Our aim is a minimum direct gap of 2.061 eV for InSe (single layer), within 0.010 eV, by choosing the biaxial strain in its plane. We find the right setting through PBEsol calculations done with FLEUR. The crystal structures were not relaxed with the same method. That step had already been done with LDA. Calculations can be run only at the settings 0, +1, +2 and +3 %.

We begin at 0 %, which gives 2.143 eV. Too high at the first, end-of-range setting. That leaves settings on one side only. The next, +1 %, gives 2.063 eV. This is within the tolerance, so the search ends here.